This section determines the biaxial strain in the (001) plane at which the density of Hf2SiN4 (I-42d) reaches 8.637 g/cm³, within 0.030 g/cm³. The answer is obtained from MACE-MPA-0+D3(BJ) calculations in MACE 0.3.16. The available runs are restricted to the settings -2.4, -1.2, 0, +1.2 and +2.4 %.

The search starts at +1.2 %, where the result is 8.524 g/cm³. As the current value is too low and stretching a crystal usually lowers its density, the search moves to -1.2 %. The result there is 8.786 g/cm³. Drawing a straight line through the two most recent results gives about +0.2 % for the target. The run at 0 %, the nearest available setting, gives 8.655 g/cm³. The value is within the tolerance of the target, so the search stops here, after three runs in total.